At which pressure does the minimum direct gap of WMo3Te3Se5 (P3m1) come to 0.907 eV, within 0.010 eV? We answer this with GLLB-SC calculations in GPAW. The geometries come from an earlier relaxation with rev-vdW-DF2. Calculations are only available at the following settings: 0, 2, 4 and 8 GPa.

At 2 GPa, the first run gives 0.855 eV.

The value is too low. With a single run we cannot yet tell the direction, so the next run is at 8 GPa, which gives 1.028 eV.

The linear estimate from the last two runs is about 3.8 GPa. The nearest setting we can use is 4 GPa, and it gives 0.913 eV.

That is inside the tolerance for a target of 0.907 eV, so we stop after three runs.